**Locating a desired formation energy among crystals of space group P2/m**

This search covered 12 crystals of space group P2/m and sought a formation energy of −0.42 eV/atom, within 0.03 eV/atom. Each candidate was calculated individually with rVV10 using the unnamed plane-wave code. Earlier calculations had provided the mean nearest-neighbour distance for every candidate, as summarised in the following table.

\begin{tabular}{lr}
\hline
candidate & mean nearest-neighbour distance (Å) \\
\hline
ZrSnS4 & 2.59 \\
ZrPt3Se4S4 & 2.53 \\
TiVTe4 & 2.77 \\
HfPtSe2S2 & 2.53 \\
TiPt3Se4S4 & 2.51 \\
TiSnS4 & 2.50 \\
HfSnS4 & 2.58 \\
PtWSe4 & 2.57 \\
TiPdTe4 & 2.78 \\
Sb4Te4SeS & 3.02 \\
TiNb3O8 & 2.02 \\
HfPtTe2Se2 & 2.69 \\
\hline
\end{tabular}

Among crystals of space group P2/m, a larger mean nearest-neighbour distance had mostly gone with a higher formation energy in earlier results, and this was used to select the next candidate.

1. First, −2.86 eV/atom was obtained for TiNb3O8.
2. Since the value fell short of the target, the next candidate was chosen with a larger mean nearest-neighbour distance. The calculation for TiPdTe4 (2.78 Å) yielded −0.40 eV/atom.

This crystal was therefore identified as the one sought, and the search ended after two runs.